The question was which of 12 crystals of space group Pm would give a density of 8.2 g/cm³, with a tolerance of 0.3 g/cm³. Candidates were calculated one after the other with PBEsol in SIESTA. The mean atomic mass of each candidate was already known and is listed below.

| candidate | mean atomic mass (u) |
|---|---|
| ZrNbNi2 | 75 |
| Al2B2P3N | 23 |
| ZnCd3Se2S2 | 78 |
| CoNi3Ag2Sn2 | 86 |
| TiTaSiGe | 82 |
| MgZn2CdSe4 | 73 |
| HfTiW2Si4 | 88 |
| Ti3Si3N8 | 24 |
| In2CuAgPd4 | 103 |
| Ti4Ni4PtSiGe2 | 66 |
| SiGe5P8 | 46 |
| Al3Ga4InP8 | 45 |

For crystals of space group Pm, earlier results had shown that the mean atomic mass and the density mostly rose together, with a higher mean atomic mass giving a higher density. We relied on this when choosing.

TiTaSiGe was taken first, and its density came out at 8.9 g/cm³. The result was above the target, and we moved to a lower mean atomic mass with ZrNbNi2 (75 u), which gave 8.3 g/cm³. This crystal met the requirement, and no further candidates were checked.